Using PET-MAD-S 1.6+D3(BJ) in UPET, we calculate the mean nearest-neighbour distance of AlGa2InSb4 (P3m1) at several settings of the thickness of a film with (11-20) faces, looking for the one that gives 2.6321 Å within 0.0010 Å. Runs are available at 4.4, 6.6, 8.8 and 11 Å and at no other settings.

The first run, at 11 Å, gives 2.6579 Å. The value from the first run, made at the end of the range, is too high. The remaining settings all lie on one side, so 8.8 Å comes next. It yields 2.6547 Å. We moved in the right direction, just not far enough. At 6.6 Å we get 2.6534 Å. That was a step the right way but too small. Going on to 4.4 Å gives 2.6318 Å. That is within the tolerance, and no further runs are needed.

The table below lists every run described above, in the order in which it was made.

| thickness (Å) | mean nearest-neighbour distance (Å) |
|---|---|
| 11 | 2.6579 |
| 8.8 | 2.6547 |
| 6.6 | 2.6534 |
| 4.4 | 2.6318 |